# Choosing the share of Hf replaced by Ge that gives Hf3N2O3 (Cmcm) a target density

Suppose we need Hf3N2O3 (Cmcm) with a density of 5.7 g/cm³, within 0.2 g/cm³. Which share of Hf replaced by Ge achieves this? Calculations with MACE-MPA-0+D3(BJ) in MACE will tell. Calculations are available only at the following settings: 0, 33.3, 50, 83.3 and 100 %.

To start, we try 83.3 %, which gives 6.3 g/cm³.

The value is too high, but one result does not show the direction. A second run at 50 % gives 7.5 g/cm³.

Fitting a straight line to the last two results puts the target at roughly 100 %. Running at 100 %, the nearest setting, gives 5.6 g/cm³.

This is within the tolerance, so the search ends.